At which pressure does the mean nearest-neighbour distance of Ti3NbCo12 (Cmmm) come to 2.4661 Å, to within 0.0020 Å? Calculations with PBEsol in VASP are used to find out. Calculations are available only at the following settings: 0, 2.5, 5 and 10 GPa.

A first calculation at 0 GPa yields 2.4835 Å. Pressure usually brings the atoms closer together, and the value so far is too high. The next run accordingly uses 5 GPa and yields 2.4669 Å. This meets the target of 2.4661 Å within the tolerance, and the search stops here.